# The pressure needed for a chosen lattice parameter a in MgZn (CsCl type)

Target: a lattice parameter a of 3.14 Å for MgZn (CsCl type), with a tolerance of 0.01 Å. We vary the pressure and calculate each case with r2SCAN in VASP. The settings we can actually compute are 0, 2.5, 5 and 7.5 GPa, and no others.

We start at 5 GPa and get 3.18 Å.
The current value is too high, and pressure usually shortens the lattice parameters. So the next run uses 7.5 GPa. The result is 3.15 Å.
That is within the tolerance, so the search stops here.